Search over biaxial strain in the (0001) plane for a target strain normal to the plane of W2C (CdI2 type)

Runs with PBEsol in the unnamed code were carried out on W2C (CdI2 type) to find the biaxial strain in the (0001) plane that gives a strain normal to the plane of 1.65 %, within 0.20 %. Only the settings -1.6, -0.8, +0.8 and +1.6 % are available for the runs.

A first run was made at +0.8 %, giving −0.78 %.
It is known that a crystal that is stretched in a plane usually gets thinner across it. As the current value is too low, −1.6 % is chosen for the next run, and a value of 1.56 % is obtained.
As the target is reached within the tolerance, the search is stopped. Two runs were made in all.